The question is which biaxial strain in the (0001) plane brings the strain normal to the plane of NaAlO2 (R-3m) to 0.413 %, within 0.070 %. Calculations with PBE in VASP 6.6.1 answer it. The set of possible settings is limited to -2.4, -1.2, +1.2 and +2.4 %.

At -2.4 %, the first result is 0.728 %.
So far the result is too high. Since a crystal that is stretched in a plane usually gets thinner across it, the next setting is +1.2 %. It gave -0.364 %.
A straight line through the last two results points to roughly -1.4 %. The next run uses -1.2 %, the nearest setting. It yields 0.364 %.
The value falls inside the tolerance. The search took three runs in all.